Among 11 crystals of four elements, we seek one whose elastic constant C11 is 46 GPa within 10 GPa, calculating candidates one by one with MACE-MPA-0 in MACE. The following table collects the volume per atom of each candidate from earlier calculations.

| candidate | volume per atom (Å³) |
|---|---|
| AlFeBi2O6 (P4/mmm) | 11.529 |
| CoNi2IrSi8 (R-3m) | 13.847 |
| Rb6IClO2 (P4/mmm) | 34.389 |
| CdAu2Pt2Ge (P-6m2) | 17.559 |
| CaBeSeS (P3m1) | 23.962 |
| Ti4AlInC2 (P-6m2) | 14.538 |
| Ba2MnCoO6 (P4/mmm) | 13.124 |
| HfNb3C2N2 (P-6m2) | 11.330 |
| Ti2GaCuO6 (R3) | 10.557 |
| FeCoRuSi (F-43m) | 12.169 |
| Ca3TiAs2C (P-6m2) | 22.873 |

Within crystals of four elements, those with a larger volume per atom have mostly shown a lower elastic constant C11 in earlier results, and the selection follows this rule.

1. For HfNb3C2N2, the first candidate, the result is 511 GPa.
2. This is too high, so a crystal with a larger volume per atom is next: Rb6IClO2, with 34.389 Å³. It gives 37 GPa.

This crystal meets the target of 46 GPa, so the search ends after two runs.